At what biaxial strain in the (010) plane is the density of WMo3Te8 (Imm2) equal to 7.622 g/cm³, within 0.010 g/cm³? We answer with rev-vdW-DF2 runs in CP2K. Runs are possible only at -0.75, 0, +0.75 and +1.5 %.

Start at 0 %: the result is 7.789 g/cm³.

The value is too high. We know that stretching a crystal usually lowers its density, so +0.75 % is the setting to try, and it yields 7.704 g/cm³.

By a straight line through the last two runs, the target lies at about +1.47 %. Running +1.5 %, the closest available, yields 7.620 g/cm³.

This lies within the tolerance, so the search ends after three runs.

The runs are listed below in the order in which they were made.

```
strain (%)  density (g/cm³)
0                     7.789
0.75                  7.704
1.5                   7.620
```